The aim is to find, among 8 films with (100) faces that contain oxygen, a crystal with an electron affinity of 3.02 eV, accepted within 0.03 eV. Each candidate is calculated separately with PBE+U, using SIESTA. The crystal structures used here were relaxed beforehand with PBE. Earlier calculations provide the band gap for every candidate, as shown in the following table.

```
candidate       crystal structure    film  band gap (eV)
Mg2Ti3O8(100)                C2/m   4.9 Å            3.2
NaCuO2(100)                  C2/m   5.7 Å            0.8
MgTiO3(100)                  C2/m   6.3 Å            4.1
Sr2HfTiO6(100)               I4/m   8.5 Å            3.1
HfTiO4(100)                  C2/m   6.1 Å            2.1
ZrTiO4(100)                Pmn2_1   3.9 Å            4.3
MgCoO2(100)                Pmn2_1   4.9 Å            0.8
SrTiO3(100)                I4/mcm  11.1 Å            2.8
```

The choice of candidates is guided by earlier results for films with (100) faces that contain oxygen: there, a larger band gap mostly comes with a smaller electron affinity.

The search begins with MgTiO3(100), which gives 3.19 eV. Because the value is too high, the search turns to ZrTiO4(100), which has a larger band gap (4.3 eV). The calculation gives 3.01 eV. With this result inside the tolerance, the crystal is identified, and the workflow stops after two runs.